## Search over biaxial strain in the (100) plane for a target volume per atom of GaIn4As3P2 (Imm2)

The question addressed is at which biaxial strain in the (100) plane the volume per atom of GaIn4As3P2 (Imm2) reaches 26.666 Å³, within 0.070 Å³. This is answered by PBEsol calculations in SIESTA. The choice of setting is confined to 0, +1, +2 and +3 %, as runs cannot be performed anywhere else.

A first run was made at 0 %, giving 26.476 Å³. With the value so far being too low, the search is moved towards +2 %, because stretching a crystal usually gives it more volume. This run gives 27.201 Å³.

The target lies between the results at 0 % and +2 %, so +1 % was tried next. It gave 26.830 Å³. No available setting meets the tolerance. The results for the neighbouring settings 0 % and +1 % enclose the target of 26.666 Å³, and the closer of the two is obtained with +1 %, at 26.830 Å³. Linear interpolation between them places the target at about +0.5 %.

For reference, the runs are tabulated below in the sequence in which they were performed.

```json
[
  {"strain (%)": 0, "volume per atom (Å³)": 26.476},
  {"strain (%)": 2, "volume per atom (Å³)": 27.201},
  {"strain (%)": 1, "volume per atom (Å³)": 26.830}
]
```